We searched 11 crystals of three elements for a band gap of 2.55 eV (tolerance 0.10 eV), calculating one candidate after another with rVV10+U in VASP 6.6.1. The crystal structures had been relaxed beforehand with PBEsol.

The mean atomic mass is already known for each candidate:

| candidate | mean atomic mass (u) |
|---|---|
| Mn2SeO (P-4m2) | 51 |
| AlBiO3 (R3m) | 57 |
| Cs2MnF6 (Fm-3m) | 48 |
| K2MnF6 (Fm-3m) | 27 |
| ZrHfO4 (I4_1/a) | 56 |
| ScBiO3 (R3m) | 60 |
| Na2MnF6 (Fm-3m) | 24 |
| TiBiO3 (R3m) | 61 |
| HfTiO4 (I4_1/a) | 48 |
| Rb2MnF6 (Fm-3m) | 38 |
| BiFeO3 (R3m) | 63 |

Earlier results for crystals of three elements suggest that the band gap is mostly smaller where the mean atomic mass is higher, and the search uses this as a guide. Starting with ZrHfO4, we obtain 4.36 eV. The value is too high, so the next candidate, TiBiO3, has a higher mean atomic mass (61 u). It yields 0.00 eV. A straight line through the last two results puts the target at a mean atomic mass of about 58 u. Of those left, AlBiO3 comes nearest (57 u), and it gives 2.59 eV. This meets the target of 2.55 eV, so it is the crystal in question.